In this exercise I search 11 crystals that contain niobium for a density of states near the Fermi level of 0.39 states/eV per atom, within 0.02 states/eV per atom, calculating one candidate at a time with PBE in VASP 6.6.1. The table below lists the mean nearest-neighbour distance of each candidate, taken from earlier calculations.

```
candidate   structure  mean nearest-neighbour distance (Å)
ZrNbAg2          Amm2                                 2.76
NbRh           P4/mmm                                 2.80
Nb3Ge2SnC2       P3m1                                 2.28
NbIr             Pmma                                 2.78
HfNbN2         P4/mmm                                 2.24
Nb2N        CdI2 type                                 2.17
TaNb4P5          R-3m                                 2.53
Nb3MoSi4           Pm                                 2.53
NbMoN2          P-3m1                                 2.20
Ba2NbRuO6       Fm-3m                                 2.19
HfNb        CsCl type                                 2.96
```

Earlier results for crystals that contain niobium show that those with a larger mean nearest-neighbour distance mostly have a higher density of states near the Fermi level. I use this to choose the next candidate.

The first candidate is Nb3MoSi4, and its density of states near the Fermi level comes out as 0.59 states/eV per atom. I need a lower value, so I go to a crystal with a smaller mean nearest-neighbour distance. For Nb3Ge2SnC2, with 2.28 Å, I get 0.75 states/eV per atom. Against the rule of thumb, Nb3Ge2SnC2 takes me further from the target. The mean nearest-neighbour distance alone does not decide the result, and I go on. I need a lower value, so I go to a crystal with a smaller mean nearest-neighbour distance. For Nb2N, with 2.17 Å, I get 0.39 states/eV per atom. I have found my crystal. Nb2N comes to 0.39 states/eV per atom, after three runs in total.